Here the aim was a substitution energy of 1.02 eV, within 0.10 eV, among 9 zinc-doped crystals. Each candidate was calculated in turn at the MACE-MPA-0 level in MACE 0.3.16.

The distance to the site's neighbours of each candidate, known from earlier calculations, is listed in the following table.

\begin{tabular}{lrrr}
\hline
candidate & crystal structure & defect & mean distance to neighbours (Å) \\
\hline
CoSi2 & I4/mmm & Zn-doped, +1\% biaxial strain in the (001) plane, cell of 24 atoms & 2.3998 \\
MnAl2Si & P6\_3/mmc & Zn-doped, cell of 32 atoms & 2.6324 \\
HfMnBe24 & C2/m & Zn-doped, cell of 26 atoms & 2.4489 \\
SrYCuSe3 & Cmcm & Zn-doped, cell of 36 atoms & 2.4901 \\
MgF2 & Imma & Zn-doped, cell of 24 atoms & 2.0133 \\
PtIr3 & Cmmm & Zn-doped, cell of 32 atoms & 2.7248 \\
AlCuTe2 & R-3m & Zn-doped, cell of 28 atoms & 2.8628 \\
Sc2Al2InN5 & R-3m & Zn-doped, cell of 40 atoms & 2.2143 \\
Al2NiCu & P2/m & Zn-doped, cell of 32 atoms & 2.6478 \\
\hline
\end{tabular}

For zinc-doped crystals, earlier results indicate that the substitution energy is mostly lower where the distance to the site's neighbours is larger. This served as a guide in the search.

The first candidate, Zn-doped MnAl2Si, gives a substitution energy of 0.42 eV. The result falls short of the target. Moving to a smaller distance to the site's neighbours, we calculated Zn-doped SrYCuSe3 (2.4901 Å) and obtained 0.22 eV. The result for Zn-doped SrYCuSe3 moved away from the target, contrary to the rule of thumb, so the distance to the site's neighbours is evidently not the only factor. The search continues. With the value below the target, we turned to Zn-doped CoSi2, whose distance to the site's neighbours is smaller at 2.3998 Å, giving 0.97 eV. With this result within the tolerance, the crystal meets the target of 1.02 eV, and no further candidates were examined.